The search seeks, among 12 films with (11-20) faces, one with an ionisation energy of 5.6 eV to within 0.1 eV, calculating each candidate in turn with revPBE in GPAW 26.7.0. The crystal structures were relaxed beforehand with PBE. For each candidate, the band gap from earlier calculations is as follows.

```
candidate           crystal structure                    film  band gap (eV)
CdS(11-20)                   wurtzite                   8.4 Å          1.958
Ag2BrCl(11-20)                   R-3m                   8.1 Å          1.244
GaInAsN(11-20)                   P3m1                   7.4 Å          0.339
GaAlSb2(11-20)                    R3m                   8.8 Å          0.809
Mg2Zn8Te5S5(11-20)                  –  8 Å, Te at the surface          2.396
Cd2SeS(11-20)                    R-3m                   7.9 Å          0.332
TiSiC2(11-20)                    P3m1                   8.0 Å          0.798
AlInSbP(11-20)                    R3m                   6.4 Å          0.224
YAlO3(11-20)                        –  11 Å, O at the surface          4.087
CaClF(11-20)                 P6_3/mmc                   3.9 Å          5.559
GaInSbAs(11-20)                   R3m                   8.8 Å          0.775
AlIn2As3(11-20)                  P3m1                   8.5 Å          1.133
```

For films with (11-20) faces, earlier results indicate that the ionisation energy mostly rises with the band gap: a larger band gap usually means a higher ionisation energy. This informs the selection.

Calculation begins with GaInAsN(11-20), whose ionisation energy is 4.5 eV.

Too low, so the search turns to a larger band gap, choosing CdS(11-20) (1.958 eV), which gives 6.1 eV.

A straight line through the last two results puts the target at a band gap of about 1.452 eV. Of those left, Ag2BrCl(11-20) comes nearest (1.244 eV) and gives 5.7 eV.

It is thus the crystal sought, found after three runs.